**MgO (rock salt): the pressure that gives a chosen density**

At which pressure does the density of MgO (rock salt) come to 3.668 g/cm³? The tolerance is 0.006 g/cm³. Runs are done with r2SCAN in VASP 6.6.1. The choice is limited to 0, 1.5, 3, 4.5 and 6 GPa. Runs at other settings are not possible.

The search starts at 4.5 GPa, which gives 3.717 g/cm³.

Current value: too high. Since pressure raises the density, the search moves toward 3 GPa. The run at 3 GPa gives 3.687 g/cm³.

Drawing a straight line through the two latest runs points to about 2.1 GPa. So the next run is at 1.5 GPa, which gives 3.656 g/cm³.

The target 3.668 g/cm³ lies between the results for 1.5 GPa and 3 GPa. These two are neighbours among the available settings. Both results are outside the tolerance. The closest is 1.5 GPa, at 3.656 g/cm³. Linear interpolation puts the target at about 2.1 GPa.